Runs with MEAM in LAMMPS are used to find the pressure at which Y3Pd4 (R-3) reaches a volume per atom of 19.9 Å³. A deviation of up to 0.1 Å³ is accepted. We can run at 0, 1, 2 and 4 GPa. No other settings are possible.

We start at 0 GPa. The result is 20.3 Å³. So far the result is too high. Since pressure lowers the volume per atom, the next run uses 2 GPa. The result is 19.9 Å³. This falls within the tolerance of the target value, 19.9 Å³. The search ends after two runs.